Worked solution: matching the maximum atomic spin moment of VMo3S8 (P-6m2) by choice of biaxial strain in the (0001) plane

I search for the biaxial strain in the (0001) plane at which the maximum atomic spin moment of VMo3S8 (P-6m2) comes to 0.59 μB, accepting a deviation of 0.02 μB. Each run is a PBE+D3(BJ) calculation in VASP 6.6.1. Runs are only possible at -4.5, -3, -1.5 and 0 %.

Starting at 0 %, I get 0.73 μB.

Starting from the extreme setting gave a value that is too high, so I move inward to −3 %. The result is 0.58 μB.

This satisfies the tolerance, so no further run is needed.